This section follows a search for the strain along [1-100] under uniaxial stress that gives Li3N (P6_3/mmc) a Debye temperature of 832.2 K, within 4.0 K, the Debye temperature being calculated with PBEsol in Quantum ESPRESSO 7.5. The calculations, however, can be carried out only at the settings -3, -1.5, 0, +1.5 and +3 %, and the answer must therefore be sought among these values.

We begin at 0 %, where the calculation gives 853.8 K.

The value is above the target, and a single run leaves open which way to go. A further run is therefore made at -3 %, with the result 877.7 K.

Drawing a straight line through the last two points, one expects the target near +2.7 %. The run at +3 %, the nearest setting to this, yields 804.3 K.

The target thus lies between the results at 0 % and +3 %, so the next run is made at +1.5 %, between the two. It gives 834.3 K.

This lies within the tolerance, and the search ends here.